From a pool of 8 crystals of the Cu3Au type that contain tin, one candidate at a time is calculated with PET-MAD-S 1.6 in UPET, with the goal of finding a shear modulus of 20.0 GPa to within 2.0 GPa. Earlier calculations provide the formation energy for every candidate, as summarised in the following table.

\begin{tabular}{lr}
\hline
candidate & formation energy (eV/atom) \\
\hline
NaSn3 & -0.067 \\
Pt3Sn & -0.389 \\
Mg3Sn & -0.152 \\
AgSn3 & 0.224 \\
Ti3Sn & -0.321 \\
YSn3 & -0.403 \\
Pd3Sn & -0.499 \\
AuSn3 & 0.185 \\
\hline
\end{tabular}

Earlier results for crystals of the Cu3Au type that contain tin indicate that those with a higher formation energy mostly have a lower shear modulus, and this trend guides the choice of candidates.

The search starts with Pt3Sn, yielding 48.7 GPa. Since the result lies above the target, the next candidate should have a higher formation energy. The choice is AuSn3 (0.185 eV/atom), giving 9.9 GPa. As this falls short of the target, a crystal with a lower formation energy is chosen next: NaSn3, with -0.067 eV/atom, which gives 16.4 GPa. From a linear estimate through the last two points, the target should lie at a formation energy of approximately -0.207 eV/atom. We therefore calculate Mg3Sn (-0.152 eV/atom), the nearest remaining candidate, obtaining 28.6 GPa. The search concludes without identifying a suitable crystal. The data gathered so far, together with the search criterion, place the required formation energy in the range -0.152 eV/atom to -0.067 eV/atom, yet no candidate still awaiting calculation lies in this range. The nearest value, 16.4 GPa, belongs to NaSn3.